At which biaxial strain in the (001) plane does the volume per atom of CaS (rock salt) come to 23.255 Å³, within 0.060 Å³? This is determined with PET-MAD-S 1.6 in UPET. Runs exist for -1.5, -0.75, 0, +0.75 and +1.5 % and for no other setting.

The first run, at +1.5 %, gives 23.797 Å³. As stretching a crystal usually gives it more volume and the result so far is too high, the search moves to 0 %, giving 23.223 Å³. This is within tolerance of the target, and the search ends. Between the runs, interpolation gives about +0.084 % for exactly 23.255 Å³.